Finding the strain along [010] under uniaxial stress at which HfSiSn2O8 (Cmm2) has the wanted density

Using SevenNet-l3i5+D3(BJ) in SevenNet, we search for the strain along [010] under uniaxial stress that brings the density of HfSiSn2O8 (Cmm2) to 7.160 g/cm³, accepting any result within 0.008 g/cm³. The calculations can be done at -2.25, -1.5, -0.75 and 0 % and at no other settings.

At 0 %, the starting point, the result is 7.047 g/cm³. Our current value was too low. Physics helps here: stretching a crystal usually lowers its density. That fixes the side of the next setting, -0.75 %, and the run there gave 7.090 g/cm³.

From a linear estimate through the last two points, the target lies near -1.97 %. We ran the closest available setting, -2.25 %, and obtained 7.175 g/cm³. With the target lying between the results at -2.25 % and -0.75 %, the next setting is -1.5 %, and it yields 7.133 g/cm³. The target of 7.160 g/cm³ lies between the results for -2.25 % and -1.5 %, which are neighbouring settings, but neither result falls within the tolerance. The closest is -2.25 %, at 7.175 g/cm³. A straight line between the two results reaches the target at about -1.98 %.

The following table gives every run from this report, listed in the order in which it was done.

```
strain (%)  density (g/cm³)
0                     7.047
-0.75                 7.090
-2.25                 7.175
-1.5                  7.133
```